The question is at which share of In replaced by Al the volume per atom of SrIn2S4 (Cccm) reaches 25.37 Å³, to within 0.10 Å³. We answer it by calculation with PET-OMat-S+D3(BJ) in UPET. It is worth stating the constraint explicitly: the only settings available for runs are 0, 25, 50, 75 and 100 %.

At 25 %, the starting point, the result is 24.80 Å³. That is too low, and from one run we cannot tell which way to go. So we try 75 % as well, which gives 23.50 Å³.

The straight line through the two most recent results crosses the target close to 3 %. So we run at 0 %, the nearest setting, and get 25.44 Å³. The result is close enough to the target of 25.37 Å³, and no further runs are needed.